Looking through crystals that contain magnesium to match a required volume per atom

The task was to find which of 11 crystals that contain magnesium had a volume per atom of 12.1 Å³, within 0.6 Å³. The volume per atom was calculated with PET-MAD-S 1.6 in UPET for one candidate at a time. The table below gives the mean atomic mass of every candidate, which was known before the search.

| candidate | structure | mean atomic mass (u) |
|---|---|---|
| Mg3ZnS4 | P-43m | 33.3 |
| MgIn4CuS8 | F-43m | 57.4 |
| MgCd3SeS3 | P3m1 | 67.1 |
| MgPb4Se4S | I4mm | 120.1 |
| MgZnHF3 | Cmcm | 24.6 |
| Mg2SeS | P-4m2 | 39.9 |
| MgGeSb2 | I-42d | 85.1 |
| MgZn3S4 | P3m1 | 43.6 |
| SrMgS2 | R-3m | 44.0 |
| Mg2Sb | antifluorite | 56.8 |
| Mg3SbAs | C2/m | 53.9 |

Earlier results showed a trend for crystals that contain magnesium: those with a higher mean atomic mass mostly had a larger volume per atom. This guided which candidate was tried.

I started with MgZnHF3, which gave 10.7 Å³. Because the result was too low, the search turned to a higher mean atomic mass. Mg2SeS, with a mean atomic mass of 39.9 u, gave 24.5 Å³. A straight line through the last two results put the target at a mean atomic mass of about 26.2 u. Of the remaining candidates, Mg3ZnS4 came closest, with 33.3 u, and it gave 21.9 Å³. After three runs, the search ended without a match. Based on the results so far and the rule that guided the search, the wanted crystal should have had a mean atomic mass between 24.6 u and 33.3 u, but none of the untried candidates fell in that range. The closest result was that of MgZnHF3, at 10.7 Å³.